Which of these 13 crystals of space group Pm-3m that contain carbon has a mean nearest-neighbour distance of 2.056 Å, to within 0.030 Å? To find out, we calculate the mean nearest-neighbour distance for one candidate at a time, using PET-OMat-S in UPET 0.3.1.

To guide the search, we can use the mean atomic mass, which is known for all candidates. Here it is:

| candidate | mean atomic mass (u) |
|---|---|
| IrCo3C | 76.2 |
| LiNi3C | 39.0 |
| La3InC | 108.7 |
| LiCo3C | 39.1 |
| Ta3VC4 | 80.2 |
| Zr3NbC4 | 51.8 |
| Ru3GaC | 77.0 |
| Mn4C | 46.4 |
| CdNi3C | 60.1 |
| In4CN3 | 64.2 |
| Sc3InC | 52.3 |
| Y3InC | 78.7 |
| Ca3TeC | 52.0 |

Earlier calculations on crystals of space group Pm-3m that contain carbon show a trend that guides our choice: crystals of this kind with a higher mean atomic mass mostly have a larger mean nearest-neighbour distance.

Our first choice is Sc3InC, and the calculation gives 2.467 Å. The result is above the target. Moving to a lower mean atomic mass leads to LiNi3C, whose mean atomic mass is 39.0 u. The calculation gives 2.025 Å. A linear estimate from the last two results suggests a mean atomic mass of about 39.9 u. Among the crystals still left, LiCo3C is nearest, at 39.1 u. Its result is 2.013 Å. The result for LiCo3C does not follow the rule of thumb and moves away from the target. So we should not rely on the mean atomic mass alone. The search continues. Since the value is too low, a crystal with a higher mean atomic mass is chosen next. This is Mn4C, with 46.4 u, and it gives 2.045 Å. This falls within the tolerance, so the search is complete after four runs, and this crystal is our answer.